Locating a target transverse speed of sound within crystals of four elements

The transverse speed of sound of 14 crystals of four elements is computed candidate by candidate at the PET-OMat-S level in UPET until a value of 1.641 km/s within 0.100 km/s is obtained. Values of the mean nearest-neighbour distance from earlier calculations are given below for all candidates.

```
candidate	structure	mean nearest-neighbour distance (Å)
Cd3CoSeS3	Amm2	2.463
HfTi2W3N6	P3m1	2.179
ZnCdHgTe3	Cc	2.745
MnFeNi3Ir3	P-4m2	2.588
Na4NiPdAs4	C2/m	2.676
Co2NiSiGe	P3m1	2.351
CoNi2AuSn4	P2/m	2.576
Y2Sc4AlN7	R3m	2.274
YSc4InN6	Cm	2.264
AlGa2SbAs2	Cm	2.518
Al5GaSb2As4	Cm	2.515
CoNi2PtGe4	Pm	2.384
AlGa3InAs5	R3m	2.502
Li2AlGaO4	Pmn2_1	1.845
```

Earlier results for crystals of four elements show that a larger mean nearest-neighbour distance mostly goes with a lower transverse speed of sound, and this trend is used to guide the choice of candidates.

The first candidate, MnFeNi3Ir3, yields a transverse speed of sound of 2.781 km/s. The result lies above the target, and the next candidate is therefore ZnCdHgTe3, whose mean nearest-neighbour distance is larger at 2.745 Å. A value of 1.591 km/s is obtained. This crystal is therefore the one sought, and the search was ended after two runs.